## Tuning the density of Cd6TeSe2S3 (Cm) by biaxial strain in the (001) plane

We look for the biaxial strain in the (001) plane that brings the density of Cd6TeSe2S3 (Cm) to 5.048 g/cm³, to within 0.004 g/cm³, with MACE-MPA-0 calculations run in MACE. Runs can be done only at -1, -0.5, 0, +0.5 and +1 %.

The run at 0 % comes first and returns 5.013 g/cm³. The value so far is too low. Since stretching a crystal usually lowers its density, the next setting is −0.5 %, which gives 5.035 g/cm³. A straight line through the last two runs reaches the target near −0.80 %. The nearest available setting is −1 %, which gives 5.057 g/cm³. The target 5.048 g/cm³ is bracketed by the neighbouring settings −1 % and −0.5 %, but neither result is close enough, so the search stops without a hit. −1 % is closest at 5.057 g/cm³. Interpolating linearly yields about −0.80 %.